**On locating a prescribed band gap among crystals that contain oxygen**

A band gap of 2.1 eV, within 0.1 eV, is to be found among 11 crystals that contain oxygen. Calculations with PBE0@PBE in GPAW 26.7.0 are carried out for one candidate at a time. All calculations were performed on structures that had been relaxed with rVV10 beforehand. For all candidates the mean atomic mass is known in advance. The values are given in the following table.

```
candidate   structure  mean atomic mass (u)
Ge7SnO8            Cm                 47.19
SnPb5O6            Pm                104.23
ZnSnO2           P4mm                 54.02
WMo3O12            Pm                 41.48
WMoO6              Pm                 46.97
CdSnO2           P4mm                 65.78
SnPb3O4          I4mm                100.54
MgSnO2           P4mm                 43.75
CdSn3O4          P4mm                 66.57
PdPtSe4O10        P-1                 48.59
MgSn3O4          P4mm                 55.55
```

For crystals that contain oxygen, a higher mean atomic mass has mostly been found to go with a smaller band gap in earlier results, and the choice of the next candidate is guided accordingly. The first candidate is CdSn3O4, for which a band gap of 1.8 eV is obtained. Since the value falls short of the target, a candidate with a lower mean atomic mass is chosen, namely MgSn3O4 (55.55 u). The calculation yields 2.6 eV. From a straight line through the two most recent results, a mean atomic mass of about 62.44 u is expected to meet the target. The next candidate is CdSnO2, whose mean atomic mass of 65.78 u comes closest, and the result is 2.1 eV. With this, the crystal that was sought has been found.